### Finding the biaxial strain in the (001) plane that gives Al5Ru3Mo3 (Cm) its wanted strain normal to the plane

The task: find the biaxial strain in the (001) plane that gives Al5Ru3Mo3 (Cm) a strain normal to the plane of −1.35 %, within 0.30 %. We use PBEsol in VASP. The available runs use -2.4, -1.2, +1.2 and +2.4 %, and nothing lies in between.

At −2.4 %, the first calculation yields 2.56 %. So far the value is too high. We know that a crystal that is stretched in a plane usually gets thinner across it. This points to −1.2 % as the next setting, and it yields 1.28 %. A linear estimate gives about +1.3 %. Since +1.2 % is the nearest available setting, we run it and get −1.30 %. This meets the target: at +1.2 %, the value is −1.30 %. In total, the search needs three runs.